At which biaxial strain in the (001) plane does the mean nearest-neighbour distance of InWO4 (Cmmm) reach 1.9838 Å, within 0.0009 Å? I answer this with HSE06 calculations in the unnamed plane-wave code. For this exercise, runs are possible at 0, +1, +2 and +3 % only.

I start at 0 % and get 1.9717 Å. The current result is too low. I use the fact that stretching a crystal usually moves its atoms apart to choose the side, and run +2 %. The result is 1.9832 Å. This is within the tolerance of the target, so I stop here after two runs.